Among 12 crystals that contain silicon, we calculate the density of one candidate at a time with PBEsol in SIESTA 5.4.2, looking for one within 0.2 g/cm³ of 3.2 g/cm³. The mean atomic mass of every candidate is already known:

```
candidate   structure  mean atomic mass (u)
Nb4VSi         P4/mcc                 75.11
Zn2SiSnO6          R3                 37.35
SiGeSn2            Pm                 84.53
TiCoSi           Pnma                 44.96
HfNi2Si2       I4/mmm                 70.41
RuMo2Si6        P-3m1                 51.28
K2CaSiO4        I-42m                 26.29
HfTa3Si4           Pm                104.21
Si2Ge3SnN8         Pm                 36.06
ScNbSi2Te8         Cm                101.24
YScSi2O7           C2                 27.46
SiGeN2O          P2_1                 28.95
```

Past results for crystals that contain silicon point the way, since a higher mean atomic mass in these crystals has mostly come with a higher density.

The search begins with Zn2SiSnO6, giving 6.2 g/cm³.

That is too high, so the next pick has a lower mean atomic mass: K2CaSiO4, at 26.29 u. It gives 2.7 g/cm³.

On a straight line through the last two results, the target falls at a mean atomic mass of about 27.87 u. So we try YScSi2O7, the closest one left at 27.46 u, and get 3.8 g/cm³.

After three runs, the search comes up empty. Going by the results so far and the rule that guided the search, the crystal we want should have a mean atomic mass between 26.29 u and 27.46 u, yet none of the remaining candidates falls in that window. The closest result was that of K2CaSiO4, at 2.7 g/cm³.